This report tracks a search among 10 crystals with the wurtzite structure for a band gap of 1.606 eV within 0.200 eV, using mBJ in VASP 6.6.1, one candidate per run. The crystal structures were relaxed beforehand with PBEsol. The candidates and their known mean atomic masses are listed below.

```
candidate	mean atomic mass (u)
InP	73
AlN	20
ZnO	41
AlP	29
GaP	50
BP	21
AlSb	74
MgO	20
SiC	20
BN	12
```

Among crystals with the wurtzite structure, a higher mean atomic mass has mostly gone with a smaller band gap in earlier results, and the choice follows this.

MgO comes first and gives 5.705 eV.

Above target. The next candidate, InP, has a higher mean atomic mass of 73 u and gives 1.708 eV.

This is the crystal that was looked for, and the search ends.